To find the biaxial strain in the (001) plane giving Ti5NiSi2B (Amm2) a density of 4.91 g/cm³ (tolerance 0.01 g/cm³), a series of WC calculations was carried out in SIESTA. The settings open to calculation are limited to -1, 0, +1 and +2 %.

The initial calculation, at −1 %, returns 5.02 g/cm³. At this stage the result is too high. It is known that stretching a crystal usually lowers its density, so the search moved to 0 %, which gave 4.96 g/cm³. A linear estimate from the last two runs puts the target at roughly +0.8 %. The closest setting available is +1 %, and it gives 4.91 g/cm³. The result is within the tolerance, and no further runs are needed.